The question is which of 13 crystals that contain hafnium has a maximum zone-centre phonon frequency without LO shift within 20.0 cm⁻¹ of 220.3 cm⁻¹. PET-OMat-S calculations in UPET are done for one candidate at a time.

From earlier calculations, the volume per atom of each candidate is known. The values are given in the following table.

```
candidate	volume per atom (Å³)
Hf2NbCN2 (P-3m1)	11.7
HfHg2 (cubic Laves)	21.8
Hf2MoN3 (Immm)	11.2
HfMo2SiO8 (I-4)	10.4
Hf2NiPtSn2 (R3m)	20.4
Hf2CoRu3Si4 (C222)	15.0
ZrHf2N2 (R3m)	14.2
Hf2Nb (P-3m1)	21.3
CaHfPd10 (P6/mmm)	17.7
Hf4PtSnC4 (P3m1)	17.7
ZrHf3O8 (C222)	14.3
Zr3Hf (Pmmm)	23.0
ZrHfSn2O8 (Pm)	19.1
```

Among crystals that contain hafnium, a larger volume per atom has mostly gone together with a lower maximum zone-centre phonon frequency without LO shift in earlier results, and the choice was made accordingly.

1. Starting with Zr3Hf, the calculated maximum zone-centre phonon frequency without LO shift is 168.0 cm⁻¹.
2. Since the value is too low, the next candidate should have a smaller volume per atom. Hf2Nb (21.3 Å³) is chosen and gives 188.6 cm⁻¹.
3. From the last two results, a linear estimate gives roughly 18.7 Å³ for the volume per atom. The candidate left that comes nearest is ZrHfSn2O8 (19.1 Å³). It gives 895.0 cm⁻¹.
4. Because the result is too high, Hf2NiPtSn2 is calculated next, as its volume per atom of 20.4 Å³ is larger. It gives 217.9 cm⁻¹.

This is the crystal being searched for, and the search ends after four runs.